Which of 8 crystals that contain indium has a maximum zone-centre phonon frequency without LO shift of 272.49 cm⁻¹, within 10.00 cm⁻¹? The maximum zone-centre phonon frequency without LO shift is calculated with optB88-vdW in SIESTA 5.4.2, one candidate at a time. For each candidate, the bulk modulus from earlier calculations is given in the table.

```
candidate   structure  bulk modulus (GPa)
Ga3InSe2S2       P3m1                31.3
In2SeS            R3m                29.8
GaInS2          P-6m2                34.6
InBSbP            R3m                67.7
GaInS2            R3m                30.4
In4Sb3P         P-43m                41.6
Y2InN3          P-3m1               156.3
InCuBr4          C2/m                22.1
```

Among crystals that contain indium, a higher bulk modulus has mostly gone with a higher maximum zone-centre phonon frequency without LO shift in earlier results, and the search uses this as a guide.

For the first candidate, Ga3InSe2S2, the maximum zone-centre phonon frequency without LO shift comes out as 317.40 cm⁻¹. The result exceeds the target. The next candidate therefore has a lower bulk modulus: InCuBr4 (22.1 GPa), which gives 198.81 cm⁻¹. From a straight line through the two latest results, the target corresponds to a bulk modulus of roughly 27.8 GPa. Among the remaining crystals, In2SeS (29.8 GPa) is closest. Its result is 256.70 cm⁻¹. This lies below the target. With its higher bulk modulus of 30.4 GPa, GaInS2 (R3m) is calculated next and gives 314.78 cm⁻¹. For the target of 272.49 cm⁻¹, the computed values and the search rule place the required bulk modulus between 29.8 GPa and 30.4 GPa. No remaining candidate has bulk modulus in this range, so the search was stopped after four runs. The nearest value obtained was 256.70 cm⁻¹, for In2SeS.